Here we're looking for the share of Ti replaced by Si that gives TiO2 (P4_2/mnm) a mean nearest-neighbour distance of 1.9391 Å, within 0.0090 Å. The calculations are done with LDA+U in Quantum ESPRESSO. We can only run it at 0, 25, 50, 75 and 100 %, so those are the settings to pick from.

The first run, at 100 %, gives 1.7552 Å. Too low on the first try, and that was at the end of the range, so there is nothing further in that direction. We go to 50 %, which comes out at 1.7790 Å.

Right direction, not enough. Next we try 0 %, further along, and get 1.9384 Å. This is close enough to 1.9391 Å, within the tolerance, so the search is done after three runs.